Search over biaxial strain in the (110) plane for the density of NaBiSeS (I4_1md)

Which biaxial strain in the (110) plane brings the density of NaBiSeS (I4_1md) to 5.64 g/cm³, within 0.01 g/cm³? PBE calculations in VASP are made at several settings to find out. The available settings are limited to -1.5, -1, -0.5 and 0 %.

The search starts at 0 %, which gives 5.57 g/cm³. So far the value was too low. The next setting, -1 %, lies on the side indicated by the fact that stretching a crystal usually lowers its density. Its result was 5.64 g/cm³. The value is close enough to the target, so no further run is needed. The search took two runs.